This section describes a search for the share of In replaced by Al at which the calculated density of In (I4/mmm) equals 2.803 g/cm³ within 0.200 g/cm³. All runs used PBE as implemented in VASP. Runs are available at 0, 25, 50, 75 and 100 % and at no other settings.

We began at 75 %, which yields 4.224 g/cm³. The value is too high. A further run at 50 % was needed to determine the direction of the trend, and gives 5.294 g/cm³.

The previous step increased the deviation from the target. The next setting, 100 %, lies on the opposite side and gives 2.714 g/cm³. This meets the target within the tolerance, and the search is therefore complete.